### Which share of Na replaced by Li gives the wanted density for Na6ZnGa2 (C2/m)

This search looks for the share of Na replaced by Li that gives Na6ZnGa2 (C2/m) a density of 2.559 g/cm³. The tolerance is 0.010 g/cm³. Each run uses PBEsol in GPAW 26.7.0. Settings are fixed in advance. They are 0, 33.3, 50, 83.3 and 100 %, and runs are possible at these only.

The search starts at 33.3 %. The result is 2.460 g/cm³. The value is too low. With only one run, the right direction is unclear. The second run, at 83.3 %, gives 2.564 g/cm³. That is close enough to 2.559 g/cm³. No further runs are needed. Between the runs, interpolation places exactly 2.559 g/cm³ at roughly 80.9 %.